Here the goal is a mean nearest-neighbour distance of 2.456 Å for Ga5InAs6 (P3m1), to within 0.002 Å, by adjusting the strain along [0001] under uniaxial stress. I did the calculations with PBEsol in the unnamed plane-wave code. Keep in mind that I can only compute at -3, -2, -1 and 0 %.

At 0 % the first calculation gives 2.469 Å.

The result so far is too high, and stretching a crystal usually moves its atoms apart. That points to -1 %, and the run there gave 2.457 Å.

Since this is within the tolerance, I ended the search here.